**Determination of the biaxial strain in the (100) plane that gives Ga3In5Sb5P3 (Pm) a specified density**

Calculations with PBEsol in VASP are used to find the biaxial strain in the (100) plane at which the density of Ga3In5Sb5P3 (Pm) comes to 5.31 g/cm³, to within 0.01 g/cm³. Calculations are available only at -1.2, 0, +1.2 and +2.4 %.

At 0 %, the starting point, the calculation gives 5.37 g/cm³.

So far the result is too high. It is known that stretching a crystal usually lowers its density. The search therefore moves to +1.2 %, and the result there is 5.30 g/cm³. The target of 5.31 g/cm³ is thus reached at +1.2 %, where the calculation gives 5.30 g/cm³.